Calculations with PET-OMAD-S+D3(BJ), performed in UPET, are used to find the strain along [001] under uniaxial stress that brings the volume per atom of Mg3AsP (Cmme) to 21.61 Å³ within 0.03 Å³. Only the settings -2.4, -1.2, 0, +1.2 and +2.4 % could be sampled in the runs.

At 0 %, a value of 21.48 Å³ is obtained.
Because stretching a crystal usually gives it more volume, and the current value is too low, the search was moved to +1.2 %. There, 21.62 Å³ was obtained.
This is within the tolerance of the target, 21.61 Å³, and the search was ended after two runs.
The setting that would give exactly 21.61 Å³ is estimated by interpolation to be about +1.11 %.